In this example we search among 11 crystals of space group R3m. The goal is a formation energy of −0.2913 eV/atom, within 0.0400 eV/atom. We run PBEsol calculations in the unnamed plane-wave code, one candidate after another. For each candidate, the volume per atom has been calculated before. These values are collected below.

```
candidate    volume per atom (Å³)
Ta2Nb2C3                   12.170
HfMoSiC                    13.956
Ge2SiN4                     9.387
HfWSnC                     15.792
Al5B2Sb2As5                21.433
Fe3PO7                     11.753
Si5GeSn2                   23.704
BeHg4Te4Se                 30.808
ZrAs                       19.861
Hg2TeSe                    31.640
HfVWC2                     11.800
```

The volume per atom is a good guide here. For crystals of space group R3m, earlier results show that a larger volume per atom mostly means a higher formation energy. We choose candidates with this in mind.

We start with Hg2TeSe. The calculation gives −0.1632 eV/atom. This result is too high. So we pick a crystal with a smaller volume per atom. We choose BeHg4Te4Se, whose volume per atom is 30.808 Å³. It gives −0.1424 eV/atom. With BeHg4Te4Se, we got further from the target. The rule of thumb did not work here. Other things besides the volume per atom matter. The search goes on. To bring the value down, we move to Si5GeSn2, whose volume per atom of 23.704 Å³ is smaller. Its result is 0.1237 eV/atom. Here the rule of thumb fails. Si5GeSn2 moved us away from the target. The volume per atom does not explain everything. We continue. To bring the value down, a crystal with a smaller volume per atom is taken: HfWSnC, at 15.792 Å³. Its result is −0.3186 eV/atom. This crystal fits. The search is over.